### Setting the change in volume per atom of CeTl3F6 (Fm-3m) by pressure

The target is a change in volume per atom of −2.24 % for CeTl3F6 (Fm-3m), within 0.30 %. To find the pressure that gives it, runs with SevenNet-l3i5 in SevenNet 0.13.0 were made. Only the following settings are available for the runs: 0.5, 1, 1.5 and 2 GPa.

At 2 GPa, the first run gives −5.26 %. Because the opening run already used the outermost setting and came out too low, the search could move in one direction only. The next run used 1 GPa, with the result −2.86 %. Right direction, not far enough. Going further, to 0.5 GPa, gives −1.51 %. No setting reaches the target. The results for the neighbouring settings 0.5 GPa and 1 GPa lie on either side of −2.24 %, but neither is within the tolerance. Closest is 1 GPa, at −2.86 %. A straight line between the two results crosses −2.24 % at about 0.77 GPa.

Listed in the following table are all runs, in the order they were made.

| pressure (GPa) | change in volume (%) |
|---|---|
| 2 | −5.26 |
| 1 | −2.86 |
| 0.5 | −1.51 |